Calculations with PET-OMAD-S, performed in UPET, were used to establish at which share of Si replaced by Ge the shear modulus of SiSnC2 (R3m) came to 102.3 GPa within a tolerance of 0.5 GPa. Only the settings 0, 33.3, 66.7 and 100 % were accessible to the calculations.

At 33.3 %, the initial calculation yielded 103.2 GPa. This was higher than the target. A single result did not show in which direction to move, so the calculation was repeated at 0 %, which gave 107.3 GPa. Since the previous step moved away from the target, the setting was changed to 100 %, on the opposite side. The result was 98.8 GPa. A linear estimate from the last two runs placed the target near 59 %. The run was made at the closest available setting, 66.7 %, and gave 100.9 GPa. Between the neighbouring settings 33.3 % and 66.7 % the value passed the target of 102.3 GPa, yet both results remained outside the tolerance. Setting 33.3 % gave the closest value, 103.2 GPa, and a straight line through the two results reached the target near 46 %.